From 11 crystals of space group Cm that contain selenium, a crystal is to be identified whose bulk modulus is 59.4 GPa, within 0.8 GPa. The bulk modulus is obtained one candidate at a time from PBEsol calculations in the unnamed code.

The values of mean nearest-neighbour distance from earlier calculations are collected in the following table.

| candidate | mean nearest-neighbour distance (Å) |
|---|---|
| Cu2HgSiTeSeS2 | 2.3115 |
| ZnGaAgSe3 | 2.4379 |
| Ge3TeSeS | 2.6150 |
| Zn3Al3Sb2AsSe3 | 2.4720 |
| In3Ag3TeSe5 | 2.7433 |
| Zn2CdTe2Se | 2.5436 |
| ZnHg3Te2SeS | 2.5650 |
| Cu2HgGeTeSeS2 | 2.3701 |
| Mg2Cd2SeS3 | 2.4814 |
| ZnHgSe2 | 2.4973 |
| Cu2HgSnTeSeS2 | 2.3968 |

The choice is guided by earlier results for crystals of space group Cm that contain selenium: where the mean nearest-neighbour distance is larger, the bulk modulus mostly takes a smaller value.

Starting with ZnHgSe2, the calculated bulk modulus is 56.5 GPa. The result lies below the target. The next choice is therefore ZnGaAgSe3, whose mean nearest-neighbour distance of 2.4379 Å is smaller. Its result is 61.3 GPa. The last two results suggest, by a linear estimate, a mean nearest-neighbour distance of about 2.4614 Å. Zn3Al3Sb2AsSe3 is closest among those left, at 2.4720 Å. It yields 59.0 GPa. As this agrees with the target value of 59.4 GPa within the tolerance, this crystal is the one sought.